This section determines which biaxial strain in the (001) plane brings the effective hole mass of MgGeN2 (Pna2_1) to 0.663 mₑ within 0.002 mₑ, using LDA in VASP. Calculations are available only at -3, -2, -1 and 0 %.

A first calculation at 0 % yields 0.588 mₑ.

A value that is too low at the extreme setting of the range leaves only one direction open. The search continued with -1 % and obtained 0.629 mₑ.

From a linear estimate through the last two points, the target lies at about -1.8 %. The next run therefore uses -2 % and gives 0.664 mₑ.

The result is close enough to 0.663 mₑ to lie within the tolerance, so the search stops here.